This section searches 13 crystals of three elements for a minimum direct gap of 1.67 eV within 0.10 eV, calculating one candidate after another with PBEsol in the unnamed plane-wave code.

The table lists the formation energy of each candidate as obtained in earlier calculations.

```
candidate,formation energy (eV/atom)
SiGeO4 (Cmmm),-2.2427
Na6CdI8 (Fm-3m),-1.2872
AgBSe2 (I-42d),-0.0618
YAlN2 (C2/m),-1.2944
SnSiO4 (I-4),-2.0823
CdSiAs2 (I-42d),-0.1009
CuAgBr2 (P3m1),-0.3320
Cd3SeS2 (Imm2),-0.6160
ZnPbO2 (P2_1/m),-1.1514
Al2AsP (R3m),-0.5014
Si2SnO6 (C222),-2.3148
K3Li3Bi2 (P-6m2),-0.3009
Rb4Br3Cl (Im-3m),-1.8586
```

In earlier results for crystals of three elements, the minimum direct gap mostly falls as the formation energy rises: a higher formation energy goes with a smaller minimum direct gap. The candidates are chosen accordingly. The first candidate is CdSiAs2, with a minimum direct gap of 0.60 eV. The result falls short of the target. The next candidate has a lower formation energy: Cd3SeS2 (−0.6160 eV/atom), giving 0.77 eV. Since the value lies below the target, ZnPbO2 is chosen for its lower formation energy of −1.1514 eV/atom. It yields 1.66 eV. This crystal is the one sought, and the search ends after three runs.